### Finding the strain along [001] under uniaxial stress that gives MnFeNi6 (P4/mmm) the density we want

So, for MnFeNi6 (P4/mmm): which strain along [001] under uniaxial stress brings its density to 8.441 g/cm³, to within 0.004 g/cm³? We'll work it out with MEAM, using LAMMPS. Keep in mind that the choices are 0, +1.2, +2.4 and +3.6 %. We can't do a run at any other setting.

At 0 %, the result is 8.524 g/cm³.

We know that stretching a crystal usually lowers its density. With the current value too high, the sensible next step is +1.2 %, and that gives 8.499 g/cm³.

From a straight line through the last two runs, the target should be around +4.0 %. We run at +3.6 %, the nearest available setting, and get 8.443 g/cm³.

So we're within the tolerance, and that ends the search.

Here are all the runs from above, in the order we did them.

```
strain (%)  density (g/cm³)
0                     8.524
1.2                   8.499
3.6                   8.443
```